**Determination of the biaxial strain in the (001) plane that gives Ba2TiNbO6 (P4/mmm) a specified mean nearest-neighbour distance**

At which biaxial strain in the (001) plane does the mean nearest-neighbour distance of Ba2TiNbO6 (P4/mmm) come to 2.1728 Å, within 0.0020 Å? Calculations with PBE, performed in Quantum ESPRESSO 7.5, are used to answer this. Calculations are available only at the following settings: -2, -1, 0, +1 and +2 %.

The starting point is 0 %. The result there is 2.1938 Å. With the result too high, the next setting is chosen on the side indicated by physics: stretching a crystal usually moves its atoms apart. The run at -1 % returns 2.1833 Å.

A straight line through the last two runs reaches the target at about -2.0 %. The nearest available setting is -2 %, which gives 2.1726 Å. This is within the tolerance of the target, and the search ends.